Finding a wanted transverse speed of sound among crystals with the half-Heusler structure

I sought, among 13 crystals with the half-Heusler structure, a crystal with a transverse speed of sound of 3.4 km/s within 0.1 km/s. The transverse speed of sound was computed with PBEsol in Quantum ESPRESSO, one candidate at a time. The following table summarises the volume per atom of each candidate, taken from calculations carried out earlier.

| candidate | volume per atom (Å³) |
|---|---|
| TaTlPt | 20.294 |
| SnNF | 11.870 |
| NbRhGe | 17.194 |
| VCoSi | 12.836 |
| ZrPtGe | 19.176 |
| ZrIrSb | 20.737 |
| TiIrSb | 18.968 |
| HfPtSi | 18.448 |
| LiTlC | 14.018 |
| BaSrSn | 44.594 |
| HfIrSb | 20.602 |
| KNaSe | 31.653 |
| HfAlAu | 19.978 |

To choose among the candidates, I rely on a trend seen in earlier results for crystals with the half-Heusler structure: where the volume per atom is larger, the transverse speed of sound is mostly lower.

1. For NbRhGe, the first candidate, I obtain 2.9 km/s.
2. This is too low, so I turned to a crystal with a smaller volume per atom: SnNF, whose volume per atom is 11.870 Å³. It gives 3.4 km/s.

This is the crystal I was looking for, so the search ends here, after two runs.